### Search among crystals that contain aluminium for a prescribed band gap

Calculations with PBE in CP2K were performed for one candidate at a time, to identify which of 14 crystals that contain aluminium has a band gap of 0.500 eV within 0.100 eV. The calculations used crystal structures that had been relaxed with PBEsol.

The candidates and their known values of mean atomic mass are given in the table below.

| candidate | structure | mean atomic mass (u) |
|---|---|---|
| LiAlO2 | P4_12_12 | 16.5 |
| Al5C3N | P6_3mc | 20.5 |
| TaAlNiIr | P4mm | 114.7 |
| Sc3Al5N8 | Pm | 23.9 |
| Al2GaBSbAs5 | R3m | 63.1 |
| TiAl2N3 | Pmmn | 24.0 |
| AlIn3N4 | Cm | 53.4 |
| Ti2AlGaO6 | R3 | 28.8 |
| ScZr2Hf2AlN2 | P3m1 | 79.9 |
| YAl2Ga4InN8 | Pm | 40.5 |
| Sc2AlGaO6 | P-6m2 | 28.3 |
| YAl2InO6 | Cm | 35.4 |
| Sc2AlBN4 | Pm | 23.0 |
| Hf2Ti2AlN3 | P-3m1 | 65.2 |

Among crystals that contain aluminium, a higher mean atomic mass has mostly gone with a smaller band gap in earlier results, and the selection was made accordingly.

The search starts with YAl2InO6, which gives 3.019 eV.

Too high. Moving to a higher mean atomic mass, the next candidate is ScZr2Hf2AlN2 (79.9 u), which yields 0.000 eV.

A straight line through the last two points reaches the target at a mean atomic mass of about 72.5 u. Among the candidates not yet calculated, Hf2Ti2AlN3 (65.2 u) is closest and yields 0.000 eV.

The result is too low. The next candidate, AlIn3N4, has a lower mean atomic mass (53.4 u) and gives 0.456 eV.

The result matches the target of 0.500 eV within the tolerance, so this is the crystal sought.